# Searching among crystals that contain sulfur for a chosen minimum direct gap

To find a crystal among 11 crystals that contain sulfur whose minimum direct gap is 1.70 eV, within 0.05 eV, we run LDA calculations in FLEUR for one candidate at a time. These calculations start from structures previously relaxed with r2SCAN. For each candidate, the mean atomic mass is known in advance, as listed here.

\begin{tabular}{lr}
\hline
candidate & mean atomic mass (u) \\
\hline
BaSrCu2S2F2 (P4mm) & 56.8 \\
Li2S (P6\_3/mmc) & 15.3 \\
PbS (rock salt) & 119.6 \\
AlAgS2 (P3m1) & 49.7 \\
BeAg2SnS4 (I-4) & 59.0 \\
ScTlS2 (P6\_3/mmc) & 78.4 \\
Pb3TeSeS (P3m1) & 143.4 \\
Zn2CdS3 (P3m1) & 56.6 \\
Zn3CdTe2S2 (Cmm2) & 78.5 \\
HfS2 (Fd-3m) & 80.9 \\
CdS (zinc blende) & 72.2 \\
\hline
\end{tabular}

Earlier results for crystals that contain sulfur show that those with a higher mean atomic mass mostly have a smaller minimum direct gap. This guides the choice of the next candidate.

1. The first candidate is HfS2, and its minimum direct gap comes out as 0.45 eV.
2. That falls short, so a crystal with a lower mean atomic mass is next. For AlAgS2, with a mean atomic mass of 49.7 u, we find 1.67 eV.

It matches the target of 1.70 eV, and the search stops with this crystal.